**Locating the pressure at which Si8SnC (R3m) attains a prescribed lattice parameter c**

The question here is at which pressure the lattice parameter c of Si8SnC (R3m) reaches 46.24 Å, within 0.05 Å, and calculations with r2SCAN in VASP are used to answer it. The search is confined to the settings 0, 3, 6 and 9 GPa, since these are the only ones at which a run can be made.

Starting at 0 GPa, one obtains 46.89 Å.

It is known that pressure usually shortens the lattice parameters. With the current value too high, this fixes the side on which the search must continue, and the run with 3 GPa returned 46.52 Å.

Drawing a straight line through the last two points, one expects the target near 5.3 GPa. The run at 6 GPa, the nearest setting to this, yields 46.21 Å.

That is close enough to 46.24 Å, so no further run is needed.